On the biaxial strain in the (0001) plane required for a given volume per atom of Te (P3_121)

For Te (P3_121), the biaxial strain in the (0001) plane is sought at which the volume per atom comes to 32.297 Å³, within 0.060 Å³. Each run is a calculation with PBE+D3(BJ) in the unnamed plane-wave code. The set of settings at which calculations were possible is limited to 0, +0.8, +1.6 and +2.4 %.

The search begins at 0 %, where the value obtained is 32.103 Å³.

The value obtained so far is too low. Since stretching a crystal usually gives it more volume, the next run uses +0.8 %, which gives 32.416 Å³. No setting satisfies the requirement. The target, 32.297 Å³, falls between the results obtained with the neighbouring settings 0 % and +0.8 %, and neither is within the tolerance. Setting +0.8 % comes nearest, with 32.416 Å³. Interpolating linearly between the two gives approximately +0.50 %.